At what share of Ag replaced by Na does LiAgS (half-Heusler) reach a band gap of 1.534 eV, to within 0.100 eV? Calculations with PBE in GPAW can settle this. Only the following settings are available for the runs: 0, 25, 50, 75 and 100 %.

At 25 % the result is 1.050 eV. This falls short of the target. To find out which way to move, the next run is at 50 %, and it comes out at 1.589 eV. That is within the tolerance, so the search stops here.